### Finding the biaxial strain in the (100) plane that gives Al3In2P5 (Imm2) a target maximum zone-centre phonon frequency without LO shift

We determine, through calculations with PBEsol in the unnamed plane-wave code, the biaxial strain in the (100) plane at which the maximum zone-centre phonon frequency without LO shift of Al3In2P5 (Imm2) equals 455.2 cm⁻¹ within 2.0 cm⁻¹. Only the settings -2, -1, 0, +1 and +2 % were available for the calculations, and any answer must be drawn from them.

A first calculation at 0 % gives 437.8 cm⁻¹. The value is too low. Because one run cannot indicate the direction, a second one at +2 % is needed, and it gives 421.0 cm⁻¹. From the last two runs, a linear estimate puts the target at roughly -2.1 %. At -2 %, the closest setting available, the result is 453.9 cm⁻¹. The value is therefore acceptable, and the search concludes after three runs in total.